Calculations with PBE in VASP were run on 14 films with (100) faces that contain germanium, one at a time, to find one whose work function reached 4.755 eV within 0.040 eV.

Known from previous calculations, the mean nearest-neighbour distance of the candidates was as follows.

| candidate | crystal structure | film | mean nearest-neighbour distance (Å) |
|---|---|---|---|
| Ge4Sn3Pb(100) | – | 11 Å, Pb at the surface | 2.7639 |
| ZrHfGe2(100) | Pmmn | 4.0 Å | 2.7601 |
| PdPtSiGe(100) | Pmn2_1 | 3.6 Å | 2.4421 |
| Ni3SiGe2(100) | – | 8 Å, Si at the surface | 2.3329 |
| Pd3GeSn2(100) | – | 9 Å, Ge at the surface | 2.6398 |
| NiPtSiGe(100) | Pmn2_1 | 7.1 Å | 2.3537 |
| TiGe2(100) | Fddd | 5.1 Å | 2.4469 |
| HfPtGe2(100) | Pmn2_1 | 7.7 Å | 2.6140 |
| ScAuGe(100) | P4/nmm | 9.5 Å | 2.7235 |
| PdGe(100) | Pnma | 5.9 Å | 2.5380 |
| Fe2SiGe(100) | P2_1 | 9.1 Å | 2.3559 |
| MgNi2AgGe2(100) | Pmn2_1 | 8.1 Å | 2.4709 |
| Pd2SiGe(100) | Pmn2_1 | 7.0 Å | 2.4337 |
| CeCuAgGe2(100) | I-4m2 | 4.2 Å | 2.5970 |

The next candidate was chosen using earlier results for films with (100) faces that contain germanium, in which a larger mean nearest-neighbour distance mostly came with a smaller work function.

The search began with ScAuGe(100). Result: 3.769 eV.

To bring the value up toward the target, a smaller mean nearest-neighbour distance was tried: Fe2SiGe(100), at 2.3559 Å, which gave 4.404 eV.

Since the value was too low, the next candidate needed a smaller mean nearest-neighbour distance. Ni3SiGe2(100), at 2.3329 Å, was run and gave 4.770 eV.

The value fell within the tolerance, so the search ended with this crystal.